Among 9 films that contain tin, one is sought with a surface energy of 0.676 J/m², within 0.020 J/m². Since each surface energy must be calculated with PBE in GPAW 26.7.0, the candidates are taken one by one.

For each candidate, the mean nearest-neighbour distance has already been calculated. These values are collected in the following table.

```
candidate          crystal structure    film  mean nearest-neighbour distance (Å)
GeSn2C(11-20)                    R3m   7.9 Å                                2.300
SrSnO3(001)                     Pnma   5.8 Å                                2.090
Ge2SnTe2Se(11-20)               P3m1   4.2 Å                                2.731
CdSnTe3(11-20)                   R3m   4.4 Å                                2.854
Li2AgSn(110)                   F-43m   7.0 Å                                2.734
Ga3Sn(010)                        Cm   5.2 Å                                2.616
GaSn(100)                      I-4m2  13.9 Å                                2.879
ZnSnAs2(11-20)                  P3m1   4.2 Å                                2.476
Ge2SnPb(11-20)                   R3m   6.7 Å                                2.747
```

Earlier results for films that contain tin show that those with a larger mean nearest-neighbour distance mostly have a lower surface energy. This guides the choice of the next candidate.

The first candidate is Ga3Sn(010), and its surface energy comes out as 0.377 J/m². This is too low, so a crystal with a smaller mean nearest-neighbour distance is chosen next: GeSn2C(11-20), with a mean nearest-neighbour distance of 2.300 Å. It gives 0.509 J/m². Too low. We move to a smaller mean nearest-neighbour distance and take SrSnO3(001), whose mean nearest-neighbour distance is 2.090 Å. The result is 0.904 J/m². The search is therefore concluded without a crystal that meets the target of 0.676 J/m². On the evidence collected and by the search rule, the mean nearest-neighbour distance of the wanted crystal should lie between 2.090 Å and 2.300 Å. No candidate that has not yet been computed lies in this range. Of the crystals examined, GeSn2C(11-20) came closest, with 0.509 J/m².